Which of 11 crystals that contain copper has a formation energy of -1.5902 eV/atom, within 0.0600 eV/atom? The formation energy is calculated with PBEsol in GPAW, one candidate at a time. Earlier calculations give the mean nearest-neighbour distance of each candidate:

```
candidate     structure  mean nearest-neighbour distance (Å)
ZrCuAgHgS4          I-4                                2.358
GaCuSeS      I2_12_12_1                                2.318
Cu3Au2Sn             C2                                2.640
Al5Cu3Ir           Imm2                                2.469
YCuTeO             P3m1                                2.215
Ba2CuTeO6        I4/mmm                                2.133
CuAgPd2         Heusler                                2.658
CuI         zinc blende                                2.587
SrCu2Sb2          P-3m1                                2.712
YCuS2              R-3m                                2.264
Mg2Cu2AsP         P-6m2                                2.489
```

Earlier results hold a useful trend for crystals that contain copper. Their formation energies mostly rise with their mean nearest-neighbour distances, so a larger mean nearest-neighbour distance points to a higher formation energy, and this guides the choice.

First comes Cu3Au2Sn, whose formation energy is -0.0381 eV/atom.

This is too high, so the next candidate has a smaller mean nearest-neighbour distance: Ba2CuTeO6, at 2.133 Å. It gives -1.8560 eV/atom.

A straight line through the last two points reaches the target at a mean nearest-neighbour distance near 2.207 Å. Closest among the rest is YCuTeO, with 2.215 Å, giving -1.5689 eV/atom.

The match is within the tolerance, so the search over crystals is complete.